# Searching crystals that contain zinc for a target band gap

Which of 15 crystals that contain zinc has a band gap of 3.799 eV, to within 0.200 eV? We calculate the band gap one candidate at a time with HSE06 in the unnamed plane-wave code. We took the structures as relaxed with r2SCAN and did not relax them again.

The mean atomic mass is already known for every candidate and is listed below.

| candidate | mean atomic mass (u) |
|---|---|
| ZnCu2SiS4 (I-4) | 43.60 |
| ZnO (P4_2/mnm) | 40.69 |
| Zn2CuAg (P4/mmm) | 75.54 |
| SrZnO2 (Pnma) | 46.25 |
| Zn3P2 (Ia-3) | 51.62 |
| Zn5CdTe6 (P31m) | 100.41 |
| ZnTe (zinc blende) | 96.49 |
| MgZn2N2 (P-3m1) | 36.62 |
| ZnAlSbTe (R3m) | 85.43 |
| ZnCu2PbSe4 (I-4) | 89.44 |
| MgZnCdO3 (Cm) | 41.68 |
| MgZnCd2O4 (P3m1) | 47.31 |
| La2ZnSi (Amm2) | 92.82 |
| CaZnO2 (R-3m) | 34.36 |
| Mg2ZnC3N6 (C2/m) | 19.51 |

Earlier work on crystals that contain zinc shows that their band gaps mostly fall as their mean atomic masses grow, so the mean atomic mass of a candidate is a fair guide to its band gap.

Our first choice is ZnCu2PbSe4, with a result of 0.000 eV. Too low, so we pick a lower mean atomic mass. For Mg2ZnC3N6, with 19.51 u, we get 4.335 eV. A straight line through the last two results puts the target at a mean atomic mass of about 28.16 u. Of the crystals left, CaZnO2 comes nearest, at 34.36 u, and gives 3.930 eV. That meets the target: CaZnO2, with 3.930 eV, found after three runs.